The longitudinal speed of sound of crystals that contain oxygen: a search for a target value

The question is this. Which of 10 crystals that contain oxygen has a longitudinal speed of sound of 5.6 km/s, within 0.1 km/s? The longitudinal speed of sound is calculated for one candidate at a time, with SevenNet-0+D3(BJ) in SevenNet. The table gives the mean atomic mass of each candidate. These values are known in advance.

| candidate | structure | mean atomic mass (u) |
|---|---|---|
| MgZrTiO5 | Cmc2_1 | 30 |
| ScInSiGeO7 | P1 | 34 |
| CdTiO3 | R3c | 42 |
| AlGaCu2O4 | P-3m1 | 36 |
| TaNbGa2O8 | P2 | 45 |
| LiTaO2 | P6_3/mmc | 55 |
| ScGa2BiO6 | R3 | 49 |
| ZrTi3S4O4 | Cm | 36 |
| HfGeO4 | C2/m | 53 |
| NaLiMn2O4 | Pmm2 | 25 |

Among crystals that contain oxygen, a higher mean atomic mass mostly goes with a lower longitudinal speed of sound. We use this to guide the search.

We begin with LiTaO2. The result is 5.1 km/s.

This is too low. The next candidate should have a lower mean atomic mass. We take ScGa2BiO6, with a mean atomic mass of 49 u. It gives 5.6 km/s.

With 5.6 km/s for ScGa2BiO6, the target is met. The search is finished after two runs.